# Finding the biaxial strain in the (0001) plane that gives Si5Ge4Sn3 (P3m1) a chosen mean nearest-neighbour distance

For Si5Ge4Sn3 (P3m1), we look for the biaxial strain in the (0001) plane at which the mean nearest-neighbour distance comes to 2.453 Å, within 0.001 Å. Each run is a calculation with PBEsol in GPAW 26.7.0. Calculations are available only at the following settings: -1.5, -1, -0.5 and 0 %.

The search begins at 0 %, where the result is 2.459 Å.

The value so far is too high. Since stretching a crystal usually moves its atoms apart, the next setting should lie on the side this indicates, so we try -1 %. It gives 2.453 Å. The result lies within the tolerance, so no further runs are needed.